The question in this part is which of 10 crystals of two elements has a minimum direct gap of 2.214 eV, within 0.100 eV, where the minimum direct gap is calculated for one candidate at a time with PBE in VASP. For the structures, I used geometries that had been relaxed earlier with LDA.

Each candidate is listed below together with its mean atomic mass, which was known in advance.

| candidate | structure | mean atomic mass (u) |
|---|---|---|
| SiSe2 | I-42d | 62 |
| Na2S | antifluorite | 26 |
| GeO2 | P3_121 | 35 |
| Ta2O5 | I4/mmm | 63 |
| RuSi | P2_13 | 65 |
| SnC | P6_3mc | 65 |
| Ga2S3 | Imm2 | 47 |
| PdAs2 | C2/c | 85 |
| SiO2 | P4_12_12 | 20 |
| Ta2O5 | Pmm2 | 63 |

Among crystals of two elements, previous results suggest that when the mean atomic mass is higher, the minimum direct gap is mostly smaller, so this relation was used to select candidates.

1. The first calculation was done for SnC, and the result is 1.027 eV.
2. Because the last result is too low, SiSe2 was taken next, as its mean atomic mass of 62 u is lower, and the calculation gives 2.217 eV.

This meets the target of 2.214 eV within the tolerance, so the search ends with this crystal after two runs.